## A search among crystals that contain sulfur for a given minimum direct gap

We searched among 8 crystals that contain sulfur for one with a minimum direct gap of 2.29 eV, within 0.08 eV, calculating the minimum direct gap with PBE in VASP 6.6.1 for one candidate at a time. The mean atomic mass of each candidate is already known and is listed in the following table.

```
candidate         mean atomic mass (u)
LuAlGa2S6 (R3)                    53.4
Ba2HfS4 (I4/mmm)                  83.1
Cd2TeS (Cm)                       96.1
Ta3SbS10 (Pm)                     70.4
RbYS2 (R-3m)                      59.6
Mg6Te4SeS (C222)                  63.9
Mg6CdS7 (R-3m)                    34.5
Ta2S5 (Pmmn)                      74.6
```

Earlier results for crystals that contain sulfur link a higher mean atomic mass to a smaller minimum direct gap in most cases, and this tendency served as a guide in choosing among them. The search started with Cd2TeS, whose minimum direct gap comes out as 0.43 eV. This is below the target, so we turned to a crystal with a lower mean atomic mass, namely Mg6Te4SeS (63.9 u), which gives 2.06 eV. Going by a linear estimate through the last two results, the target lies at a mean atomic mass near 59.4 u. Among the remaining crystals, RbYS2 is closest with 59.6 u, and it gives 2.98 eV. The search does not yield a crystal with the desired properties. On the basis of the results already in hand and the rule that directed the choice of candidates, such a crystal would have a mean atomic mass from 59.6 u to 63.9 u, but none of the untried candidates lies in this range. The nearest approach to it came from Mg6Te4SeS, with 2.06 eV.